The target is a band gap of 2.00 eV for ZnS (R3m), within 0.01 eV, and the variable to adjust is the shear strain between [11-20] and [1-100]. Each run was a calculation with PBEsol in VASP. The calculations were limited to the settings 0, +2.25, +4.5 and +6.75 %. Any answer therefore refers to one of these values rather than to a point in between.

I started at 0 %, which gives 2.11 eV. The first run used the setting at one end of the available range, and the value it gave was too high. This meant that only the settings on one side of it were left to try, so the next run used +4.5 %, which gave 2.00 eV. This is close enough to 2.00 eV to meet the tolerance, and so the search ended.